Which of 12 crystals that contain calcium had a formation energy of -0.843 eV/atom, within 0.100 eV/atom? We calculated one candidate after another with PBEsol in GPAW. Earlier calculations had given the mean nearest-neighbour distance for every candidate, as listed below.

```
candidate    structure  mean nearest-neighbour distance (Å)
Ca6Bi3Br2Cl       P31m                                 2.95
Ca3Ag3Sb2As      P-62m                                 2.87
CaHf2PbO6         Pmm2                                 2.11
CaCd3Si         P4/nmm                                 2.74
Ca2N              R-3m                                 2.41
Ba2CaWSe6         I4/m                                 2.68
Ca2Ge             Pnma                                 3.01
SrCaScReO6        R-3m                                 2.10
CaTaNO2         P4/mmm                                 2.15
Sr2CaRu3O9      P4/mmm                                 2.10
Ca2FeMoSi2       P-4m2                                 2.64
RbKCa2F6         Fm-3m                                 2.40
```

We relied on a trend seen earlier for crystals that contain calcium, where those with a larger mean nearest-neighbour distance mostly also had a higher formation energy. We started with CaCd3Si, which gave -0.152 eV/atom. This was too high, so the next candidate had a smaller mean nearest-neighbour distance: Ca2N, at 2.41 Å. It gave -0.820 eV/atom. This was the crystal being looked for, and the search ended there.